Here the strain along [11-20] under uniaxial stress serves as the setting to be tuned. The goal is a minimum direct gap of 2.05 eV for ScGa2N3 (P6_3mc), within 0.01 eV, as calculated with PBE in the unnamed code. Each calculation must use one of the settings 0, +0.8, +1.6 and +2.4 %. Settings outside this list are not available.

The first run, at 0 %, gives 2.08 eV. The first run was made at an extreme setting. Its result was too high. This left only the settings on one side as candidates. The next choice was +1.6 %, which gave 1.99 eV. A linear estimate from the last two results points to about +0.53 %. The run at +0.8 %, the closest available setting, gives 2.03 eV. The target of 2.05 eV is not reached within the tolerance by any available setting. It lies between the results for 0 % and +0.8 %, which are neighbours in the range. The result for +0.8 % is nearer, at 2.03 eV. A linear estimate puts the target at about +0.48 %.